In this exercise we look among 14 crystals that contain germanium for one with a bulk modulus of 128.6 GPa, within 7.0 GPa. The bulk modulus is calculated for one candidate at a time with PET-OMAD-S in UPET 0.3.1.

The table below lists the volume per atom of every candidate, taken from earlier calculations.

```
candidate        structure  volume per atom (Å³)
Si3Ge3Pb2               Cm                25.366
Pt2SiGe             P2_1/m                15.520
Ni4Si5Ge3            P-43m                13.850
TiPd2PtGe2            P2/m                14.956
TiTa2WSi4Ge4          C222                14.712
HfTiSiGe              Pmm2                16.412
WGe2                I4/mmm                14.907
LiInGe        half-Heusler                20.749
WSiGe                 Cmmm                14.145
GeSe                   R3m                22.011
W3GeO8                Immm                10.711
Si7GeC2                 Cm                15.723
W2Si3Ge               Cmmm                13.765
CdCu2GeTe4             I-4                28.190
```

Earlier results for crystals that contain germanium show that those with a larger volume per atom mostly have a lower bulk modulus, and we use this to guide the choice of candidates.

The calculation for TiPd2PtGe2, our first candidate, yields 160.9 GPa. The result lies above the target. Following the rule of thumb, we pick a crystal whose volume per atom is larger, namely HfTiSiGe (16.412 Å³), and obtain 123.0 GPa. With this result the search is over, because this crystal is the one being sought.